Sought is the one among 13 crystals of space group P4/mmm whose longitudinal speed of sound equals 6.18 km/s within 0.07 km/s. Each candidate is calculated in turn with MACE-MPA-0 using MACE 0.3.16. The mean atomic mass, already known, is listed for each candidate below.

```
candidate   mean atomic mass (u)
NbCoRu2                    88.49
SrCaTa2O6                  58.56
Fe2NiCuPt4                126.78
CaTiSO2                    30.40
LaNdS2                     86.82
TaAlW4Mo2                 141.90
CaTiSeO2                   39.78
BaZr2PbO6                  62.30
NbMo                       94.43
Sr2AlBiO6                  50.72
Al2RhIr                    87.27
TaAl5CuW                   70.41
CaTiTeO2                   49.51
```

For crystals of space group P4/mmm, earlier results point to a trend: a higher mean atomic mass mostly comes with a lower longitudinal speed of sound. The choice of candidates follows it.

First comes TaAl5CuW, whose longitudinal speed of sound comes out as 5.80 km/s. The next candidate, SrCaTa2O6, has a lower mean atomic mass (58.56 u), as the last result was too low. It gives 6.05 km/s. Linear estimate from the last two results: a mean atomic mass of about 52.40 u. Nearest among those left is Sr2AlBiO6 with 50.72 u. Its result is 6.18 km/s. That is close enough to 6.18 km/s, so the search stops after three runs.